Selecting a crystal by electron affinity from films with (11-20) faces that contain germanium

We search 10 films with (11-20) faces that contain germanium for an electron affinity of 3.44 eV, within 0.04 eV, running PBEsol in VASP on a single candidate at each step. For each candidate, earlier calculations supply the band gap, shown in the table that follows.

```
candidate            crystal structure                    film  band gap (eV)
Cd3Ge5Pb2N10(11-20)                  –  8 Å, Pb at the surface           0.51
CaGe2(11-20)                    P6_3mc                   8.0 Å           0.39
GeSe(11-20)                        R3m                   9.8 Å           0.49
Si2Ge(11-20)                      P3m1         5.8 Å, H-capped           1.41
Si3Ge(11-20)                      P3m1         5.8 Å, H-capped           2.07
MgGeN2(11-20)                     R-3m                   8.9 Å           0.63
SiGe(11-20)                       P3m1         7.9 Å, H-capped           1.13
Ge3Sn(11-20)                      P3m1         6.2 Å, H-capped           1.72
GeSnTeSe(11-20)                    R3m                   8.3 Å           0.56
Si5Ge(11-20)                      P3m1         5.8 Å, H-capped           1.38
```

Among films with (11-20) faces that contain germanium, a larger band gap mostly goes with a smaller electron affinity, according to earlier results. The search uses this to choose among the candidates. The first candidate is Si3Ge(11-20), with an electron affinity of 3.06 eV. To bring the result up toward the target, we choose a smaller band gap: Si5Ge(11-20) with 1.38 eV, giving 3.39 eV. The result lies below the target. We move to a smaller band gap and take SiGe(11-20) (1.13 eV), which yields 3.42 eV. This crystal matches the target of 3.44 eV, so no further candidate is needed.